Sought: the biaxial strain in the (100) plane at which the volume per atom of Pt4SiGe3 (Pm) reaches 15.791 Å³, within 0.010 Å³. This is answered by calculations with PBEsol in VASP 6.6.1. The available settings are limited to -1, -0.5, 0, +0.5 and +1 %.

The first run is made at 0 %. Result: 15.857 Å³. The value so far is too high. Since stretching a crystal usually gives it more volume, -0.5 % was run next. It gave 15.789 Å³. The target is reached within the tolerance, and the search is stopped.